We seek the share of Ta replaced by W at which TaB2 (P6/mmm) has a volume per atom of 8.918 Å³, to within 0.020 Å³. The answer comes from MS-PBEl calculations run in VASP. The accessible settings are limited to 0, 33.3, 66.7 and 100 %.

Starting at 33.3 %, the calculation returns 9.035 Å³. The value so far exceeds the target. To find the direction, a second run is made at 100 %, which gives 8.778 Å³.

Fitting a straight line through the last two runs suggests about 64 %. At 66.7 %, the nearest available setting, the value is 8.925 Å³. The target of 8.918 Å³ is thus met within the tolerance. The search ends after three runs.